Using PET-OMat-S+D3(BJ) calculations in UPET 0.3.1, one crystal at a time, we look among 12 aluminium vacancies for a defect formation energy of 4.3 eV, within 0.3 eV.

For each candidate, the maximum shift of a host atom has been calculated before, and we gather these values in the table below.

```
candidate,crystal structure,defect,max. shift of a host atom (Å)
Al3As2P,P3m1,"Al vacancy (next to 3 As and 1 P), cell of 23 atoms",0.22
Al6As5P,Cm,"Al vacancy (site 3 of 4), cell of 35 atoms",0.41
Al3In2SbAs4,R3m,"Al vacancy (site 1 of 3), cell of 29 atoms",0.87
Al4AsP3,Cm,"Al vacancy (site 2 of 4), cell of 31 atoms",0.21
Al2O3,R3m,"Al vacancy (6-fold site), cell of 34 atoms",0.25
AlIn3P4,Pmm2,"Al vacancy, cell of 31 atoms",0.42
Al2InBP4,P3m1,"Al vacancy (site 2 of 2), cell of 31 atoms",0.29
Al4GeO8,C2/m,"Al vacancy (4-fold site), cell of 25 atoms",0.24
GaAl3N4,P-43m,"Al vacancy, cell of 31 atoms",0.19
Al2GaInN4,P222_1,"Al vacancy (site 2 of 2), cell of 31 atoms",0.23
AlGa3Sb4,Pmm2,"Al vacancy, cell of 31 atoms",0.40
AlGaO3,R32,"Al vacancy, cell of 39 atoms",0.20
```

For aluminium vacancies, earlier results indicate that maximum shift of a host atom and defect formation energy mostly run against each other. A larger maximum shift of a host atom tends to mean a smaller value of defect formation energy, and we let this steer the search.

Beginning with the Al vacancy in GaAl3N4, we find 9.8 eV. We are above the target and therefore move to a larger maximum shift of a host atom. For the Al vacancy in Al6As5P, at 0.41 Å, we find 4.4 eV. The result meets the condition, so this is the crystal sought, found after two runs.